Finding the share of S replaced by Se at which CsHSO4 (P2_1/c) reaches a chosen lattice parameter b

Using VASP 6.6.1 with PBEsol, several runs were made to find the share of S replaced by Se at which CsHSO4 (P2_1/c) has a lattice parameter b of 5.931 Å, allowing a difference of 0.010 Å. No settings other than 0, 25, 50, 75 and 100 % can be used in the calculations.

The first run, at 75 %, gives 5.980 Å. The result lies above the target, but with only one run it is not clear which way to move. A second run at 100 % gives 6.047 Å.

A straight line through the last two runs reaches the target at about 57 %. The nearest setting available is 50 %, which gives 5.927 Å. This meets the target: at 50 %, the value is 5.927 Å, after three runs in total.